At which biaxial strain in the (0001) plane does the effective hole mass of GaIn3Se2S2 (P3m1) come to 0.33 mₑ, within 0.01 mₑ? I tried to answer this with PBE+D3(BJ) calculations in GPAW. I could only run the calculations at -3, -1.5, 0 and +1.5 %, so the answer has to come from those settings.

The first calculation, at 0 %, comes out at 0.21 mₑ. Too low, but a single run does not show which way the value moves. A second run at -3 % gives 0.33 mₑ. That is close enough to the target of 0.33 mₑ, so the search ends after two runs.